**Screening crystals that contain aluminium for a target density**

For 10 crystals that contain aluminium, the density is calculated with SevenNet-0 in SevenNet, candidate by candidate, until one reaches 4.363 g/cm³ within 0.200 g/cm³.

Each candidate's mean atomic mass is available in advance and appears in the table below.

| candidate | mean atomic mass (u) |
|---|---|
| Al5GaAs3P3 (P31m) | 43.53 |
| AlRhRu (Pmmm) | 76.99 |
| ScMn4Al8 (I4/mmm) | 36.97 |
| YAl7N8 (Cmmm) | 24.36 |
| AlCuRh (half-Heusler) | 64.48 |
| Al5Co2 (P6_3/mmc) | 36.11 |
| MnAl2Ir (P4/mmm) | 75.28 |
| Al2Ga4PN5 (P3m1) | 36.16 |
| AlB2AsP2 (I-4m2) | 30.91 |
| ScAlIn2N4 (Cmmm) | 44.70 |

Earlier results for crystals that contain aluminium show that those with a higher mean atomic mass mostly have a higher density. The search uses this to choose the next candidate. The first run, for Al2Ga4PN5, yields a density of 4.775 g/cm³. Since the value is above the target, a crystal with a lower mean atomic mass is chosen next. This is AlB2AsP2, at 30.91 u, and it gives 3.406 g/cm³. The last two results define a straight line that meets the target at a mean atomic mass of about 34.58 u. The nearest remaining candidate, Al5Co2 at 36.11 u, yields 4.332 g/cm³. With this value inside the tolerance, the crystal is the one sought, and the workflow finishes after three runs.